# Search of crystals of space group Imm2 for a set value of band gap

Calculations with WC in GPAW are used to find, among 14 crystals of space group Imm2, one whose band gap is 0.5 eV within 0.1 eV. Candidates are taken one at a time. All crystal structures were relaxed beforehand with PBEsol.

The search is guided by the mean atomic mass, known for all candidates and given below.

| candidate | mean atomic mass (u) |
|---|---|
| AlGaInAs3 | 72.7 |
| Sn2Pb3Te3Se2 | 140.0 |
| NaNO2 | 17.2 |
| Ti2NbCN2 | 38.1 |
| Ga3SbAsP | 72.8 |
| BaSrZr2O6 | 50.3 |
| PtRu3 | 124.6 |
| HfSiGePbO8 | 51.2 |
| AlGaInSb3 | 96.1 |
| AlGaInP3 | 50.7 |
| Al2GaIn2As5 | 72.8 |
| Hf2NbCN2 | 81.7 |
| Ta3NbWC5 | 88.0 |
| CoNiPtSi6 | 53.5 |

Among crystals of space group Imm2, a higher mean atomic mass has mostly gone with a smaller band gap in earlier results, and the choice of candidates is guided by this.

The first calculation, for Ta3NbWC5, yields 0.0 eV. Since the result falls short of the target, AlGaInAs3 is chosen next for its lower mean atomic mass of 72.7 u. Its value is 0.4 eV. This crystal matches the target within the tolerance and is the one sought.